Calculations with SCAN in VASP 6.6.1 determine the formation energy of 12 crystals of space group P4mm, one at a time, until one comes to −0.78 eV/atom, within 0.10 eV/atom. Earlier calculations provide the mean nearest-neighbour distance of all candidates. They are listed here.

\begin{tabular}{lr}
\hline
candidate & mean nearest-neighbour distance (Å) \\
\hline
BaPd2GeP & 2.70 \\
MgHfO3 & 1.99 \\
TiAlCoAg & 2.54 \\
ZrTiSn2O6 & 2.02 \\
NbWSi2Ge2 & 2.65 \\
CaZrPb2O6 & 2.15 \\
TiAlCoCu & 2.49 \\
BaPd2SbP & 2.68 \\
SrHfO3 & 2.21 \\
HfSnO3 & 2.08 \\
ZrTiPb2O6 & 2.07 \\
CaHfO3 & 2.08 \\
\hline
\end{tabular}

Among crystals of space group P4mm, a larger mean nearest-neighbour distance has mostly gone with a higher formation energy in earlier results. The search uses this to pick the next candidate.

A first calculation for CaHfO3 yields −3.64 eV/atom.

Too low, so the search moves to a larger mean nearest-neighbour distance. BaPd2SbP, with 2.68 Å, gives −0.81 eV/atom.

The crystal matches the target of −0.78 eV/atom. The search ends after two runs.